The aim of this search is to find the strain along [100] under uniaxial stress at which the minimum direct gap of NaMgF3 (Pnma) reaches 6.531 eV, within 0.009 eV. Each setting is checked by a calculation with PBE+D3 in SIESTA 5.4.2. Runs are possible only at the following settings: 0, +1.5, +3 and +4.5 %.

The search begins at +1.5 %, where the calculation gives 6.594 eV.

As the result is too high and the direction of change is not yet known, the workflow tries +3 % next and obtains 6.529 eV.

The result is within the tolerance, so the workflow accepts it and stops the search.